Target band gap: a search among crystals that contain aluminium

Which of the 11 crystals that contain aluminium has a band gap of 3.326 eV, to within 0.200 eV? The band gap is calculated for one candidate at a time with rSCAN in VASP. Before these calculations, all structures had been relaxed with PBE. Below, the candidates are listed together with their mean atomic mass, which is known beforehand.

| candidate | structure | mean atomic mass (u) |
|---|---|---|
| ScAlO3 | R3c | 24 |
| Al3Sb2P | I-4m2 | 59 |
| YAlO3 | R-3c | 33 |
| AlCo2Ag2As | P3m1 | 73 |
| AlSb | zinc blende | 74 |
| AlGaCu2O4 | P-3m1 | 36 |
| Zn3AlGa2Tl3O12 | Cm | 56 |
| La2AlNiO6 | R-3 | 46 |
| Al2Ga3Sb3N2 | R3m | 66 |
| BaZrAl2O6 | R32 | 38 |
| LaYAl2O6 | Imm2 | 38 |

In earlier results for crystals that contain aluminium, crystals whose mean atomic mass is higher mostly have a band gap that is smaller. This trend steers the search.

First, Zn3AlGa2Tl3O12 is calculated, giving 0.867 eV. Since the value is too low, BaZrAl2O6 is tried next because of its lower mean atomic mass of 38 u. Its result is 3.458 eV. This is the crystal the search was looking for, so it ends here.